### Matching a target band gap within a set of crystals of space group C2/m that contain oxygen

Among 10 crystals of space group C2/m that contain oxygen, we look for a band gap of 3.3 eV, give or take 0.1 eV. The candidates are calculated one after another using PBE+D3(BJ) in CP2K 2026.2. Structural relaxation was done in a separate step with PBEsol, ahead of these calculations. The table below gives the known mean atomic mass of each candidate.

```
candidate  mean atomic mass (u)
LiCu7O4                      43
Mg2Sn3O8                     41
In2Si2O7                     36
AlInO3                       38
TlCu7O4                      59
AlGaO3                       29
Mg2P2O7                      20
SiGe2SnO8                    35
AlGaAg2O4                    47
LuGaO3                       59
```

Earlier results for crystals of space group C2/m that contain oxygen show that those with a higher mean atomic mass mostly have a smaller band gap. We use this to guide the choice.

First up is TlCu7O4. Its band gap is 0.5 eV. Too low. We move to AlInO3, whose mean atomic mass is lower at 38 u, and get 2.5 eV. Linear estimate from the last two results: a mean atomic mass of about 30 u. The nearest remaining candidate is AlGaO3, with 29 u, and it gives 3.4 eV. That matches the target of 3.3 eV, so this is the crystal we were looking for, found after three runs.